The target for AlB2N3 (P3m1) is a volume per atom of 10.47 Å³, within 0.20 Å³. The setting to find is the share of B replaced by Ga, and PBEsol calculations in the unnamed plane-wave code are used for it. The choice is limited to 0, 12.5, 50, 75 and 100 %. Settings in between can't be run.

A first run at 50 % comes out at 9.08 Å³. That is too low. One run alone does not tell which way to go, so the next is at 12.5 %. It gives 7.81 Å³.

The linear estimate from the last two runs is about 91 %. The closest available setting is 100 %, and it gives 11.08 Å³. A linear estimate from the last two points puts the target near 84 %. We run the closest available setting, 75 %, and get 10.01 Å³. No available setting hits 10.47 Å³. It lies between the results of the neighbouring settings 75 % and 100 %, and both miss the tolerance. Closest is 75 % at 10.01 Å³. By linear interpolation, the target would be reached at about 86 %.